The search covers 13 crystals that contain nickel. Mean nearest-neighbour distance is calculated successively with PBEsol in VASP 6.6.1 until a value within 0.030 Å of 2.629 Å is found. Known values of mean atomic mass for all candidates:

```
candidate   structure  mean atomic mass (u)
HfCoNiSi2       I-4m2                  70.5
FeNi2Pd        P4/mmm                  69.9
CoNiPd2          P2/m                  82.6
InNi2Ge       Heusler                  76.2
Ni2Cu3           R-3m                  61.6
Mn2Fe2CoNi       P4mm                  56.5
Y5Ni2Bi        I4/mcm                  96.4
NiRuSi          P-62m                  62.6
NiSbO3            R3c                  45.7
La2Ni2I         P-6m2                 104.4
Sr2CoNiO6      P4/mmm                  38.9
FeCo3Ni            Cm                  58.3
Ni2AgAu          P2/m                 105.6
```

Trend used for selection, valid for crystals that contain nickel: a higher mean atomic mass usually goes with a larger mean nearest-neighbour distance, according to earlier results.

1. Candidate 1: Mn2Fe2CoNi, result 2.386 Å.
2. Below target. A candidate with a higher mean atomic mass is taken: InNi2Ge, mean atomic mass = 76.2 u, giving 2.615 Å.

Search complete: this crystal meets 2.629 Å.